## Matching a target density in Si2SnO6 (C222) by varying the pressure

Which pressure gives Si2SnO6 (C222) a density of 3.188 g/cm³, within 0.020 g/cm³? To find out, we ran r2SCAN calculations in VASP at several settings. Only the settings 0, 2.5, 5 and 7.5 GPa were available for the runs.

The initial setting is 0 GPa, and it gives 3.099 g/cm³.

With the value too low, the choice of the next setting follows from the fact that pressure raises the density. Accordingly, 2.5 GPa is tried next, and it yields 3.188 g/cm³.

The search is therefore complete after two runs.